At what biaxial strain in the (0001) plane does the band gap of LiScS2 (R-3m) reach 1.677 eV, to within 0.020 eV? We answer this with calculations using r2SCAN in the unnamed plane-wave code. Only the settings -3, -2, -1 and 0 % are open to calculation, so the search proceeds over this list alone.

Starting at -3 %, we find 1.569 eV.

The value from the first run, made at an extreme setting, is too low. Because no setting lies further out on that side, the search must turn toward the others, and the next run, with -2 %, gives 1.679 eV.

The result lies within the tolerance, and the search for 1.677 eV is complete after two runs.